## Search over strain along [001] under uniaxial stress for a target minimum direct gap in InBN2 (P-4m2)

Using HSE06 in VASP 6.6.1, we searched for the strain along [001] under uniaxial stress that brings the minimum direct gap of InBN2 (P-4m2) to 1.73 eV, with a tolerance of 0.02 eV. We took the crystal structures as relaxed earlier with r2SCAN. Our runs are restricted to -1.5, 0, +1.5 and +3 %, which means any answer must come from among these points.

The search opened with a run at 0 %, which gave 1.99 eV.

The result lay too high. To learn which way to move, we ran a second calculation at -1.5 %, giving 2.10 eV.

A straight line through the last two runs reaches the target at about +3.5 %. The nearest available setting is +3 %, and the run there gave 1.73 eV.

Since this is within the tolerance, the search was complete.